Which of 9 crystals of space group I4mm that contain silicon has a density of 11.188 g/cm³, within 0.200 g/cm³? We calculate the density one candidate at a time with PBEsol in Quantum ESPRESSO. We already have the mean atomic mass for all candidates, as listed below.

```
candidate    mean atomic mass (u)
CoNiRuSi6                      43
CdIrSi3                        78
W2MoSi3C3                      65
Pd3W2MoSi3                     96
Hf4Si4P2ICl                    88
LaNi2SiGe                      71
TaW2Si3Ge3                     95
TaSiGe                         94
VSiGe                          51
```

We let earlier results for crystals of space group I4mm that contain silicon guide the choice. In those, the ones with a higher mean atomic mass mostly have a higher density.

For CdIrSi3, the first candidate, we obtain 7.971 g/cm³. Too low. We move to Pd3W2MoSi3, whose mean atomic mass is higher at 96 u, and get 11.232 g/cm³. This is close enough, so the search ends with this crystal after two runs.